# Picking a crystal by its ionisation energy among films that contain strontium

So we have 12 films that contain strontium to pick from. Target ionisation energy: 4.6 eV, tolerance 0.1 eV. Calculations are LDA in SIESTA, one crystal at a time. Each candidate has a known band gap from earlier calculations. They are listed below.

```
candidate        crystal structure                     film  band gap (eV)
Sr2Ca3Cl10(001)                  –  10 Å, Sr at the surface          4.983
SrTe(110)                        –   9 Å, Sr at the surface          1.982
SrCu2S2(101)                I4/mmm                   10.7 Å          0.742
SrPbTe2(110)                     –   9 Å, Pb at the surface          0.798
SrSe(110)                rock salt                   15.4 Å          1.804
SrCd2Sb2(10-11)                  –   7 Å, Sr at the surface          0.632
SrF2(001)                     Pnma                    7.4 Å          6.978
SrCdF4(11-20)                 R-3m                    4.0 Å          4.544
SrZnTe2(110)                     –   9 Å, Zn at the surface          0.201
SrZrO2(11-20)                  R3m                    5.5 Å          0.196
Sr2TiSnO6(100)                I4/m                    5.5 Å          3.227
SrW2O6(010)                   C2/m                    4.4 Å          2.568
```

For films that contain strontium, a larger band gap mostly goes with a higher ionisation energy. That is what earlier results show. So it guides our choice.

Let's begin with SrZrO2(11-20). We get 2.2 eV. Below target. Next is SrCdF4(11-20), whose band gap is larger, at 4.544 eV. We get 7.2 eV. From the last two points, a straight line gives a band gap of roughly 2.283 eV. SrW2O6(010) is closest among the rest, at 2.568 eV. We get 6.5 eV. The value is too high, so we move to a smaller band gap. We take SrCd2Sb2(10-11) (0.632 eV) and get 4.3 eV. The straight line through the last two results hits the target near 0.896 eV in band gap. Of the crystals left, SrPbTe2(110) is nearest, with 0.798 eV. It comes out at 5.3 eV. Too high. So next we want a smaller band gap. That's SrCu2S2(101), at 0.742 eV. It gives 4.6 eV. That is close enough to 4.6 eV. We are done after six runs.